Which of 8 platinum-doped crystals has a substitution energy of 0.161 eV, within 0.040 eV? The substitution energy is calculated with HSE06 in the unnamed code, one candidate at a time.

From earlier calculations we already know the distance to the site's neighbours of every candidate. These values are collected in the following table.

| candidate | crystal structure | defect | mean distance to neighbours (Å) |
|---|---|---|---|
| CuAu | P4/mmm | Pt-doped, cell of 32 atoms | 2.7307 |
| Ta2Si | I4/mcm | Pt-doped, cell of 24 atoms | 2.6430 |
| IrSn2 | fluorite | Pt-doped, cell of 24 atoms | 2.7837 |
| AuSn | NiAs type | Pt-doped, cell of 32 atoms | 2.7865 |
| CdSiP2 | I-42d | Pt-doped, cell of 40 atoms | 2.3632 |
| VIr3 | Cu3Au type | Pt-doped, cell of 32 atoms | 2.7004 |
| IrGe4 | P3_121 | Pt-doped, cell of 30 atoms | 2.5987 |
| Ni2Ge | P6_3/mmc | Pt-doped, cell of 36 atoms | 2.6550 |

For platinum-doped crystals, earlier results suggest that the substitution energy tends to be lower when the distance to the site's neighbours is larger. We let this guide the search.

The first candidate is Pt-doped CdSiP2, and its substitution energy comes out as 0.283 eV. We are above the target, so we move to Pt-doped IrGe4, with a larger distance to the site's neighbours of 2.5987 Å. Its result is 0.126 eV. This crystal meets the requirement, and we stop here after two runs.